To find the crystal among 10 crystals of two elements whose transverse speed of sound is 0.821 km/s, within 0.060 km/s, the candidates were calculated one by one with SevenNet 0.13.0 at the SevenNet-l3i5 level.

The mean atomic mass of every candidate is already known and is listed in the table below.

```
candidate           mean atomic mass (u)
CuCl (wurtzite)                     49.5
GaSb (zinc blende)                  95.7
YSe (rock salt)                     83.9
CuO (P4_2/mmc)                      39.8
LuAu (CsCl type)                   186.0
PtPb2 (P31m)                       203.2
Al6Co (I4/mmm)                      31.5
TiN (WC type)                       30.9
Ge9Pb (Imm2)                        86.1
CoCu (WC type)                      61.2
```

Previous results for crystals of two elements reveal a tendency for a higher mean atomic mass to accompany a lower transverse speed of sound, and the candidates were chosen with this in mind.

The search begins with TiN, for which the calculation gives 5.437 km/s. Since the result is too high, I chose a crystal with a higher mean atomic mass next, namely PtPb2 (203.2 u), and it gives 0.826 km/s. This value is sufficiently close to the target, so this crystal is the one the search was aiming for.